### A crystal with the wanted formation energy among crystals that contain phosphorus

The target was a formation energy of -0.567 eV/atom, within 0.030 eV/atom. The candidates were 16 crystals that contain phosphorus. I calculated one at a time, with PET-MAD-S 1.6+D3(BJ) in UPET 0.3.1.

The table lists the mean atomic mass of each candidate. These values were known beforehand.

```
candidate       structure  mean atomic mass (u)
In3AsP2                Cm                  80.2
TaRuP        half-Heusler                 104.3
Al2BAsP2            I-4m2                  33.6
In7Sb4P3              R3m                  98.8
Al2AsP                R3m                  40.0
ScInPN                R3m                  51.2
LiIn3P2Te2          P-4m2                  83.6
Al2In2As3P             Cm                  67.4
ZnSnAsP                Cc                  72.5
Al2PN              Pmc2_1                  24.7
AlGaSbP               R3m                  62.4
Ga3In3Sb2P4            Cm                  76.8
CaGa2P2          P6_3/mmc                  48.3
Al5SbAs3P             R3m                  51.2
AlGa2P3              P3m1                  43.2
SnPbAsP               R3m                 108.0
```

For crystals that contain phosphorus, earlier results show a clear trend. A higher mean atomic mass usually means a higher formation energy. So I picked candidates with that in mind. In7Sb4P3 came first, with a result of -0.216 eV/atom. Too high. Next was AlGaSbP, with a lower mean atomic mass of 62.4 u. The result was -0.363 eV/atom. The result was above the target. So I went to a lower mean atomic mass and chose AlGa2P3 (43.2 u). That gave -0.586 eV/atom. This one fits, so I stopped here.